We sought to identify which of 14 crystals of space group Imm2 that contain arsenic has a band gap of 0.981 eV, to within 0.050 eV, by calculating the band gap of one candidate at a time with SCAN in VASP 6.6.1. The geometries were taken from earlier relaxations performed with r2SCAN.

For each candidate the mean atomic mass is already available, and the values are listed below.

```
candidate,mean atomic mass (u)
Al5AsP4,33.4
In3As2P,87.5
B3SbAs2,50.7
GaIn4Sb4As,109.1
Al3Sb2As,66.6
AlIn2As2P,72.9
Ga2InAs3,79.8
Al5GaIn2As8,64.6
GaIn4As5,90.4
Al2BAsP2,33.6
In3SbAs2,102.7
B3Sb2As,58.5
In3As2N,84.7
BiAs3Te4Se2,110.2
```

For crystals of space group Imm2 that contain arsenic, previous calculations indicate that those with a higher mean atomic mass mostly have a smaller band gap, and the next candidate was chosen on this basis. In3As2N was calculated first, with a band gap of 0.000 eV. To raise the value, a candidate with a lower mean atomic mass was selected. B3SbAs2, with 50.7 u, gave 1.022 eV. This crystal thus satisfies the target of 0.981 eV and concludes the search.